### Picking a crystal from the sheets that contain tin by its electron affinity

Question for this entry: which of the 9 sheets that contain tin reaches an electron affinity of 3.30 eV (within 0.10 eV)? Each candidate gets its own WC calculation in Quantum ESPRESSO 7.5. I used structures relaxed beforehand with PBEsol.

I collected the band gap of the candidates from earlier calculations:

\begin{tabular}{lr}
\hline
candidate & band gap (eV) \\
\hline
GeSn2S3 & 1.3 \\
HfSnO3 & 3.5 \\
Hf2SnS6 & 1.0 \\
SnPbSeS & 1.0 \\
SnSiO3 & 3.8 \\
NiSnBr4 & 0.4 \\
Pt3SnSe8 & 1.0 \\
SnS & 1.3 \\
SnBi2Te4 & 0.7 \\
\hline
\end{tabular}

Among sheets that contain tin, a larger band gap has mostly gone with a smaller electron affinity in earlier results, so I let that guide the choice.

First run: HfSnO3, with an electron affinity of 2.01 eV. Too low. I moved to GeSn2S3, whose band gap is smaller (1.3 eV), and got 3.24 eV. Good enough: this crystal meets the target, and it took two runs.